Searching among films that contain nitrogen for a crystal with a chosen electron affinity

Target for this search: an electron affinity of 4.501 eV, within 0.060 eV, among 13 films that contain nitrogen. Candidates are calculated in turn with r2SCAN in the unnamed code. Relaxation of the structures had been done with PBE before this step.

Listed here is band gap for the candidates, as found in earlier calculations.

| candidate | crystal structure | film | band gap (eV) |
|---|---|---|---|
| Au4N3F3(100) | C2 | 9.0 Å | 0.356 |
| AlWMo2N4(010) | Cm | 6.2 Å | 0.237 |
| Sc3Al2N5(010) | Immm | 4.4 Å | 1.653 |
| In5As4N(11-20) | R3m | 8.5 Å | 0.795 |
| ScAlIn2N4(010) | Cm | 6.9 Å | 1.556 |
| ScInN2(11-20) | R-3m | 6.5 Å | 0.246 |
| AlGa5N6(10-10) | P31m | 14.4 Å | 2.349 |
| TaAlN2O(010) | Cc | 12.2 Å | 1.766 |
| GaInN2(11-20) | R3m | 5.1 Å | 0.788 |
| Al5InN6(10-10) | P31m | 14.4 Å | 2.909 |
| AlGaIn3Sb3N2(010) | Cm | 8.0 Å | 0.597 |
| GaIn3N4(010) | Cm | 5.2 Å | 0.657 |
| AlIn2As2N(100) | Imm2 | 7.7 Å | 0.353 |

Guiding the choice is a rule from earlier results for films that contain nitrogen: as band gap rises, electron affinity mostly falls.

1. The search begins with TaAlN2O(010), which gives 3.500 eV.
2. The value lies below the target. A candidate with a smaller band gap is needed. GaInN2(11-20), at 0.788 eV, gives 4.522 eV.

This crystal is the one that was looked for, and the search ends here.